# Screening films that contain niobium for a target work function

The task is to identify, among 11 films that contain niobium, one with a work function of 4.358 eV within 0.040 eV. Calculations with r2SCAN in VASP are carried out for one candidate at a time.

Earlier calculations give the following values of the mean nearest-neighbour distance for the candidates.

```
candidate      crystal structure    film  mean nearest-neighbour distance (Å)
Nb2Cr2CN(110)               P4mm   4.3 Å                                 2.06
NbMo3(0001)                 R-3m   4.6 Å                                 2.48
NbVCO(11-20)                 R3m   7.6 Å                                 1.99
TaNbN2(010)                 Pmm2  13.2 Å                                 2.18
NbAlCo2(110)              P4/mmm   5.9 Å                                 2.50
TaNbAs4(010)                  Cm   5.1 Å                                 2.55
TiNbC2(110)               P4/mmm   8.8 Å                                 2.13
HfNbC2(11-20)              P-6m2   4.8 Å                                 2.11
Nb2VCN2(001)              I4/mmm  20.0 Å                                 2.09
TaNbC(11-20)                P3m1   4.7 Å                                 2.10
TaNbC2(11-20)               R-3m   7.9 Å                                 2.14
```

Within films that contain niobium, earlier results suggest that the work function is mostly larger where the mean nearest-neighbour distance is larger. The candidates are chosen with this in mind.

The search started from TaNbC(11-20), for which the calculated work function is 3.464 eV. The result lies below the target. Accordingly, NbAlCo2(110) was selected, whose mean nearest-neighbour distance of 2.50 Å is larger. Its calculation yielded 4.343 eV. This crystal is therefore the one sought, and the search is concluded after two runs.